# Setting thickness of a film with (110) faces so that Fe (bcc) has the wanted net spin moment per atom

Search over thickness of a film with (110) faces for Fe (bcc): the net spin moment per atom should come to 2.30 μB within 0.01 μB. Calculations: PBEsol, VASP 6.6.1. Calculations can be done at 5.9, 9.8, 13.8 and 17.7 Å only.

First run at 13.8 Å: 2.26 μB. The value is below the target, and the direction is not yet known. Second run at 17.7 Å gives 2.23 μB.

Wrong direction. Next run on the other side, at 5.9 Å: 2.53 μB. Runs at 5.9 Å and 13.8 Å enclose the target. The run at 9.8 Å in between gives 2.30 μB. That lies close enough to the target of 2.30 μB, and the search stops here after four runs.

The table gives every run in the order it was carried out.

| thickness (Å) | net moment per atom (μB) |
|---|---|
| 13.8 | 2.26 |
| 17.7 | 2.23 |
| 5.9 | 2.53 |
| 9.8 | 2.30 |